# Locating a desired minimum direct gap among crystals that contain silicon

The aim was to identify which of 9 crystals that contain silicon had a minimum direct gap of 3.029 eV within 0.100 eV. Candidates were calculated one after the other with WC in FLEUR. Prior to these calculations, the structures were relaxed with r2SCAN.

The table below gives the known mean atomic mass of each candidate.

```
candidate	mean atomic mass (u)
NbCoSi (half-Heusler)	60.0
TaIrSi (half-Heusler)	133.8
Si3GeO8 (C2/m)	23.7
MgCdSi2P4 (I-4)	39.6
Si3Ge5 (Pmm2)	55.9
Ca2TiSiO6 (Fm-3m)	25.2
Si3N4 (P6_3/m)	20.0
Mg4SiSnO8 (F-43m)	26.6
RuSi (P2_13)	64.6
```

The selection relied on a trend observed earlier for crystals that contain silicon: where the mean atomic mass was higher, the minimum direct gap was mostly smaller. First, 2.457 eV was obtained for Ca2TiSiO6. Since the value fell short of the target, the next candidate was chosen with a lower mean atomic mass. The calculation for Si3N4 (20.0 u) yielded 4.419 eV. The result exceeded the target, so a candidate with a higher mean atomic mass was calculated next. For Si3GeO8, with 23.7 u, the result was 4.025 eV. The search terminated after three runs without identifying the wanted crystal. Its mean atomic mass was constrained by the results and the guiding rule to lie between 23.7 u and 25.2 u, yet the untried candidates all lay outside this range. The result closest to it was 2.457 eV, obtained for Ca2TiSiO6.